The question is at which biaxial strain in the (001) plane the mean nearest-neighbour distance of ZrNbVN3 (Imm2) equals 2.1099 Å, to within 0.0010 Å. It is answered by PBEsol calculations carried out in Quantum ESPRESSO. Runs are available only at the following settings: -2.4, -1.6, -0.8 and 0 %.

The first run is made at −0.8 % and gives 2.1204 Å.

As stretching a crystal usually moves its atoms apart, a value that is too high indicates on which side to continue. The next run uses −1.6 % and yields 2.1105 Å.

The search is terminated: the tolerance is satisfied after two runs.